Screening of crystals of space group Pm for a target value of band gap

The aim is to identify which of 14 crystals of space group Pm has a band gap of 2.636 eV, within 0.200 eV. The band gap is calculated for one candidate at a time with G0W0@PBEsol in VASP 6.6.1. These calculations start from structures relaxed with a different method, PBE.

The mean atomic mass of each candidate is already known and is listed below.

| candidate | mean atomic mass (u) |
|---|---|
| AlGa2BP4 | 38 |
| MgZn2CdO4 | 41 |
| Al4SbAs2P | 51 |
| GaAl3N4 | 26 |
| Ga3AlAs4 | 67 |
| Al2In2SbAs2P | 73 |
| TaSbO5 | 55 |
| Ga3AlN4 | 37 |
| Al3InN4 | 31 |
| WSnO5 | 55 |
| ScAl2GaN4 | 28 |
| Al3BN4 | 18 |
| Al2GaSb2As | 74 |
| ScAlGaBP4 | 35 |

The choice of candidates is guided by earlier results for crystals of space group Pm, in which a higher mean atomic mass mostly goes with a smaller band gap.

Al2GaSb2As was calculated first and yielded 0.994 eV.

Being below the target, the result points to a lower mean atomic mass. For TaSbO5 (mean atomic mass 55 u), the calculation gave 2.640 eV.

This is within the tolerance of the target, so this crystal is the one sought, and the search was ended after two runs.